**Search over biaxial strain in the (100) plane for a given minimum direct gap in TaVO5 (P2_1/m)**

Calculations with PBE in VASP 6.6.1 serve to determine the biaxial strain in the (100) plane at which TaVO5 (P2_1/m) reaches a minimum direct gap of 1.963 eV, within 0.020 eV. The accessible settings are limited to -2, -1, 0, +1 and +2 %, and no intermediate values can be run.

The first run, at 0 %, gives 1.725 eV. A second run at -2 % is needed, as the value is too low and one point does not show the direction. It gives 1.976 eV. Here the result falls within the tolerance, which concludes the search. Between the runs, interpolation puts the point of exactly 1.963 eV at about -1.90 %.